The task is to find, among 15 crystals that contain strontium, a crystal whose maximum zone-centre phonon frequency without LO shift is 769.0 cm⁻¹ within 30.0 cm⁻¹. Each candidate is calculated in turn with MACE-MPA-0, using MACE 0.3.16. Known values of the mean atomic mass for the candidates are listed here.

\begin{tabular}{lrr}
\hline
candidate & structure & mean atomic mass (u) \\
\hline
BaSrBi4O12 & P2/m & 69.60 \\
BaSrRu2O6 & P4/mmm & 52.31 \\
BaSr2Sn3O9 & Cmmm & 54.18 \\
Sr2RuBiO6 & P4/mmm & 58.13 \\
BaSrSn & Imm2 & 114.55 \\
SrCdOsO4 & I4mm & 64.89 \\
Sr2TiIrO6 & I4/m & 51.13 \\
Sr3Ti2PbO9 & P4/mmm & 47.32 \\
SrTiSnPbO6 & Pmmm & 55.74 \\
Rb5Sr2As3 & I4/mmm & 82.73 \\
SrFePbBi & I4/mmm & 139.91 \\
SrCaPt2O6 & P-6m2 & 61.39 \\
Sr2AlBiO6 & P4/mmm & 50.72 \\
Sr2TlAgO4 & P4/mmm & 68.94 \\
SrSnBi2O6 & R32 & 72.03 \\
\hline
\end{tabular}

The choice of candidate rests on a trend from earlier results for crystals that contain strontium. Those with a higher mean atomic mass mostly show a lower maximum zone-centre phonon frequency without LO shift. The first candidate is Sr2TlAgO4, with a maximum zone-centre phonon frequency without LO shift of 669.6 cm⁻¹. This is too low, so the next candidate has a lower mean atomic mass: Sr2RuBiO6, at 58.13 u. It gives 608.6 cm⁻¹. Against the rule of thumb, Sr2RuBiO6 moved the value away from the target. The mean atomic mass alone does not decide the outcome. With the result too low, a candidate with a lower mean atomic mass is selected, namely Sr2AlBiO6 at 50.72 u. It yields 725.2 cm⁻¹. Joining the last two results by a straight line gives a mean atomic mass of about 47.94 u. Among those left, Sr3Ti2PbO9, at 47.32 u, is nearest. Its result is 781.2 cm⁻¹. That meets the tolerance. The search ends here after four runs.